We look for the biaxial strain in the (001) plane that gives Ta4C5 (I4/m) an in-plane stress of -12.103 GPa, within 1.000 GPa. Each run is a SevenNet-l3i5 calculation in SevenNet 0.13.0. Pick the setting from this list: -2, -1, +1 and +2 %. Other values cannot be run.

At +1 %, the first run gives 5.049 GPa.

So far the result is too high. We use a known fact here: more stretching needs more tensile stress. This points to -2 %, which gives -12.351 GPa. This is within the tolerance, so the search ends.